The question here is which of 10 crystals of space group Fm-3m has a volume per atom of 36.304 Å³, to within 0.900 Å³. I calculated the volume per atom of the candidates one after another with RPBE, using SIESTA.

The following table lists the mean atomic mass, already known for every candidate.

| candidate | mean atomic mass (u) |
|---|---|
| Cs2PbCl6 | 76 |
| K2SnBr6 | 75 |
| Cs2LaTlCl6 | 82 |
| La3In | 133 |
| TiNbCl6 | 44 |
| HfNbCl6 | 61 |
| Ba2LaPO6 | 54 |
| ZrNbCl6 | 50 |
| Sr3In | 94 |
| Rb2CdHgF6 | 60 |

Earlier results for crystals of space group Fm-3m show that those with a higher mean atomic mass mostly have a larger volume per atom. I used this trend to guide the choice of candidates.

1. The first candidate was HfNbCl6, for which I obtained a volume per atom of 30.255 Å³.
2. The value falls short of the target. I therefore chose a candidate with a higher mean atomic mass, namely Cs2PbCl6 (76 u), and obtained 36.380 Å³.

This crystal is therefore the one I was looking for.